**Share of P replaced by Sb required for a target heat capacity at 300 K in BP (zinc blende)**

This memo describes a search for the share of P replaced by Sb at which BP (zinc blende) has a heat capacity at 300 K of 18.8 J/(K·mol of atoms), within 0.2 J/(K·mol of atoms). Each run is a calculation with PET-OMAD-S in UPET. The available settings are limited to 0, 25, 50, 75 and 100 %, and no runs are possible between or beyond them.

At 75 %, the first calculation gives 18.2 J/(K·mol of atoms).

The value is too low, and a single run does not indicate the direction. A second run at 100 % therefore follows, and it gives 18.9 J/(K·mol of atoms).

This is within the tolerance, so the search ends here after two runs.

If one interpolates between the runs, the 18.8 J/(K·mol of atoms) mark would be hit at roughly 96.4 %.